The question was at which pressure the density of Hf4WSi5 (R-3m) reaches 9.50 g/cm³, within 0.04 g/cm³. It was answered by calculations with r2SCAN in the unnamed plane-wave code. Calculations are restricted to the settings 0, 3, 6 and 9 GPa, and no others can be run.

A value of 9.41 g/cm³ was obtained from the first run, at 0 GPa. The run so far gave a value that is too low, and pressure raises the density. This points towards 6 GPa, which was run next and gave 9.81 g/cm³. As the target is bracketed by the runs at 0 GPa and 6 GPa, a run at 3 GPa, between them, followed and gave 9.62 g/cm³. The target of 9.50 g/cm³ could not be met within the tolerance. It falls between the results for 0 GPa and 3 GPa, two neighbouring settings, and of these 0 GPa is closer, with 9.41 g/cm³. Interpolating linearly between the two results places the target at about 1.3 GPa.